## Finding a given volume per atom among crystals of space group I4_1/amd

The volume per atom of 11 crystals of space group I4_1/amd is calculated one by one with r2SCAN (VASP) until one reaches 12.09 Å³ within 0.50 Å³.

Candidates with their known mean atomic mass:

<table>
<tr><th>candidate</th><th>mean atomic mass (u)</th></tr>
<tr><td>Ag</td><td>107.87</td></tr>
<tr><td>Co</td><td>58.93</td></tr>
<tr><td>Cr</td><td>52.00</td></tr>
<tr><td>Nb</td><td>92.91</td></tr>
<tr><td>As2S</td><td>60.63</td></tr>
<tr><td>BiVO4</td><td>53.99</td></tr>
<tr><td>Pb</td><td>207.20</td></tr>
<tr><td>As2Te</td><td>92.48</td></tr>
<tr><td>MoS2</td><td>53.36</td></tr>
<tr><td>Cd</td><td>112.41</td></tr>
<tr><td>As2Se</td><td>76.27</td></tr>
</table>

The choice of candidates relies on earlier results for crystals of space group I4_1/amd, in which a higher mean atomic mass has mostly come with a larger volume per atom. Began with As2Te, which gives 24.31 Å³. Above target, so lower mean atomic mass next: MoS2, mean atomic mass 53.36 u, gives 17.61 Å³. Above target. The next candidate, Cr, has a lower mean atomic mass of 52.00 u and returns 12.11 Å³. This is the crystal sought. Search closed.